The question considered here is which biaxial strain in the (001) plane gives ZrCuSi2 (P4/nmm) a volume per atom of 15.151 Å³, to within 0.020 Å³. It is answered with r2SCAN calculations carried out in VASP. The set of settings at which calculations were possible is limited to -3, -2, -1 and 0 %.

Calculated at 0 %, the value is 15.471 Å³. The search has so far produced a value that is too high. As stretching a crystal usually gives it more volume, the next run is made at -2 %, which returns 15.155 Å³. This lies within the tolerance around the target of 15.151 Å³, and the search ends after two runs.